A target minimum direct gap among crystals that contain germanium

Which of these 13 crystals that contain germanium has a minimum direct gap of 1.1 eV, give or take 0.1 eV? We go through them one by one, computing the minimum direct gap with PBEsol in the unnamed code. To start with, this is the mean nearest-neighbour distance of each candidate from earlier calculations:

```
candidate          mean nearest-neighbour distance (Å)
Si2Ge (Imma)                                     2.372
Li4Zn2SiGeO8 (Pm)                                1.798
GeO2 (P3_221)                                    1.754
LaYSiGeO7 (P1)                                   1.796
GeSnO4 (P2/c)                                    1.911
SiGe5N8 (I-4)                                    1.807
SiGe3Sn2N8 (Cm)                                  1.946
SiGe9 (I-4m2)                                    2.441
GeSnSeS (R3m)                                    2.725
Si3Ge11 (Cm)                                     2.414
MgCoGeO4 (Imma)                                  1.928
Lu2GeTe (I-42d)                                  2.756
HfGe2N4 (R3m)                                    1.976
```

For crystals that contain germanium, earlier results show that the mean nearest-neighbour distance and the minimum direct gap mostly move in opposite directions, with a larger mean nearest-neighbour distance going along with a smaller minimum direct gap, and that guides the search.

The first candidate is Li4Zn2SiGeO8, with a minimum direct gap of 3.5 eV. The result is too high, so a crystal with a larger mean nearest-neighbour distance comes next: Si3Ge11, with a mean nearest-neighbour distance of 2.414 Å. It gives 0.6 eV. A straight line through the last two results puts the target at a mean nearest-neighbour distance of about 2.308 Å. Among the candidates left, Si2Ge comes nearest with 2.372 Å, and it gives 0.4 eV. The result for Si2Ge moved away from the target, against the rule of thumb, so the mean nearest-neighbour distance isn't the whole story. Still, the search goes on. Since that is too low, HfGe2N4, with a smaller mean nearest-neighbour distance of 1.976 Å, is next. Result: 1.0 eV. So the search stops here, since this crystal is the one we were after, found after four runs.